# Finding the biaxial strain in the (0001) plane that gives InSb (wurtzite) a chosen maximum zone-centre phonon frequency without LO shift

For InSb (wurtzite), the maximum zone-centre phonon frequency without LO shift should reach 170.86 cm⁻¹, give or take 0.80 cm⁻¹. The setting varied is the biaxial strain in the (0001) plane, and each run uses PBEsol in Quantum ESPRESSO. Runs are available only at the following settings: -2, -1, 0, +1 and +2 %.

The search starts at 0 %, which gives 175.11 cm⁻¹.

Since the result lies above the target and one run says nothing about the trend, a second run is made at +1 %. It yields 170.92 cm⁻¹. This result is close enough to the target of 170.86 cm⁻¹, and the search stops after two runs.